# Tuning the transverse speed of sound of LiGaSi (half-Heusler) by share of Si replaced by Ge

At which share of Si replaced by Ge does the transverse speed of sound of LiGaSi (half-Heusler) reach 2.847 km/s, within 0.060 km/s? I answer this question with calculations using PET-OMat-S in UPET. The available data are limited to the settings 0, 25, 50, 75 and 100 %.

I started the search at 50 %, where the value comes out as 3.186 km/s.
The result exceeds the target. To learn which way to proceed, I ran a second calculation at 0 %, with the result 3.717 km/s.
A straight line through the last two runs reaches the target at about 82 %. The nearest available setting is 75 %, and there I obtain 2.875 km/s.
This meets the target of 2.847 km/s within the tolerance, which concludes the search.